Which pressure gives CoPdPtSi3 (P4mm) a density of 10.41 g/cm³ within 0.04 g/cm³? Runs with PBEsol in VASP 6.6.1 answer this. Of all settings, only 0, 5, 10, 15 and 20 GPa can be used for runs.

Starting at 5 GPa, the result is 9.85 g/cm³. 15 GPa comes next, because the value is too low and pressure raises the density. It yields 10.25 g/cm³. The last two runs, joined by a straight line, put the target near 19.0 GPa. At 20 GPa, the closest setting available: 10.44 g/cm³. That matches 10.41 g/cm³ within tolerance, and the search stops here, after three runs.

All runs, in the order made:

| pressure (GPa) | density (g/cm³) |
|---|---|
| 5 | 9.85 |
| 15 | 10.25 |
| 20 | 10.44 |